We search 8 crystals of space group Cmm2 that contain oxygen for one with a maximum zone-centre phonon frequency without LO shift of 1006.96 cm⁻¹ within 8.00 cm⁻¹, calculating maximum zone-centre phonon frequency without LO shift with PET-OMAD-S in UPET 0.3.1 for one candidate at a time. Previously calculated volumes per atom for all candidates are as follows.

| candidate | volume per atom (Å³) |
|---|---|
| TaNbW2O8 | 11.416 |
| WMoO6 | 13.965 |
| Nb2MoO8 | 13.959 |
| SiGe2PbO8 | 10.093 |
| TiVW2O8 | 10.531 |
| TaNb2WO8 | 11.559 |
| HfTiW2O8 | 11.322 |
| WTeSe3O3 | 26.526 |

The selection is guided by earlier results for crystals of space group Cmm2 that contain oxygen: in these, volume per atom and maximum zone-centre phonon frequency without LO shift mostly increase together.

Initial candidate: Nb2MoO8, with 920.36 cm⁻¹.

The result is too low. Next is a crystal with a larger volume per atom: WMoO6, with 13.965 Å³. It gives 1009.91 cm⁻¹.

This crystal is therefore identified as the one sought, and no further candidates are examined.